Which biaxial strain in the (0001) plane brings the density of Al2Cu (P-3m1) to 4.48 g/cm³, give or take 0.01 g/cm³? The calculations below, done with PET-OMat-S in UPET 0.3.1, settle it. Settings other than -2, -1, 0, +1 and +2 % could not be run, so only those values are covered.

I began at +1 % and got 4.38 g/cm³. The value so far is too low. Since stretching a crystal usually lowers its density, the next setting to try is 0 %, which gave 4.44 g/cm³. From a linear estimate through the last two runs, the target should be near -0.7 %. The closest available setting, -1 %, gives 4.50 g/cm³. Since -1 % and 0 % are adjacent settings and their results straddle 4.48 g/cm³ without either landing within tolerance, there is nothing more to try. The nearest is -1 %, giving 4.50 g/cm³. Drawing a straight line between the two gives about -0.7 %.